Matching a target work function within a set of films with (010) faces that contain platinum

Which of 12 films with (010) faces that contain platinum has a work function of 3.39 eV (tolerance 0.03 eV)? Candidates are evaluated sequentially with PBEsol in the unnamed plane-wave code. For each candidate, the mean nearest-neighbour distance is available from earlier calculations and is given in the table below.

| candidate | crystal structure | film | mean nearest-neighbour distance (Å) |
|---|---|---|---|
| La3Lu2Pt10Si5Ge5(010) | – | 11 Å, Lu at the surface | 2.56 |
| PtGe(010) | Pnma | 7.4 Å | 2.46 |
| Pd2PtP(010) | – | 7 Å, Pt at the surface | 2.24 |
| NiPtSiGe(010) | P2_1/m | 3.5 Å | 2.27 |
| NiPtGe(010) | Pmmn | 11.0 Å | 2.37 |
| Sc4Hf2Pt9Si6(010) | – | 13 Å, Hf at the surface | 2.53 |
| PtIrSiGe(010) | Pmc2_1 | 6.1 Å | 2.36 |
| PdPtGe2(010) | Pmn2_1 | 11.4 Å | 2.49 |
| TiNi2Pt2Mo(010) | Cm | 8.2 Å | 2.51 |
| CaGaPt(010) | Pnma | 6.6 Å | 2.64 |
| CoPt2Rh(010) | C2/m | 4.0 Å | 2.52 |
| Pt2TeSe2S(010) | Cm | 7.6 Å | 2.41 |

Previous results for films with (010) faces that contain platinum establish a tendency for the work function to be smaller where the mean nearest-neighbour distance is larger. The search makes use of this.

1. Initial candidate: PdPtGe2(010), with 4.70 eV.
2. Since the result is too high, the next candidate has a larger mean nearest-neighbour distance. CaGaPt(010), with 2.64 Å, gives 3.38 eV.

This crystal is therefore identified as the one sought, and no further candidates are examined.